# Finding the pressure that gives CdF2 (fluorite) a target lattice parameter a

For CdF2 (fluorite), find the pressure that gives a lattice parameter a of 5.333 Å, within 0.007 Å. Method WC, program SIESTA 5.4.2. Settings other than 0, 2.5, 5 and 10 GPa cannot be run.

Run 1, at 0 GPa, gives 5.399 Å. The value is too high. Since pressure usually shortens the lattice parameters, the next setting is 2.5 GPa, which gives 5.356 Å. By a linear estimate the target lies at about 3.8 GPa. Next run at 5 GPa, the nearest setting: 5.329 Å. Done: 5 GPa gives 5.329 Å, close enough to 5.333 Å, in three runs.